To find the biaxial strain in the (0001) plane at which the density of Si7SnC8 (P3m1) comes to 3.81 g/cm³ (within 0.01 g/cm³), I did a series of r2SCAN calculations with GPAW 26.7.0. For the setting itself, the options are limited to -1.6, -0.8, 0, +0.8 and +1.6 %.

The run at +1.6 % came first, with 3.76 g/cm³. With the current value too low, and given that stretching a crystal usually lowers its density, the sensible next step was 0 %. It produced 3.86 g/cm³. Going by a straight line through the last two points, about +0.80 % should hit the target. The nearest setting, +0.8 %, gave 3.81 g/cm³. That was close enough, so the search ended after three runs.